For Cu3AsSe4 (I-42m), we searched for the biaxial strain in the (110) plane at which the mean nearest-neighbour distance equals 2.4055 Å to within 0.0006 Å, using r2SCAN as implemented in GPAW. Runs could be performed only at 0, +0.5, +1 and +1.5 %.

The search begins at 0 %, with a result of 2.3977 Å.

At this point the value is too low. It is known that stretching a crystal usually moves its atoms apart. Following this, we chose +1 %, which gives 2.4052 Å.

This value is close enough to the target of 2.4055 Å, and no further runs are needed.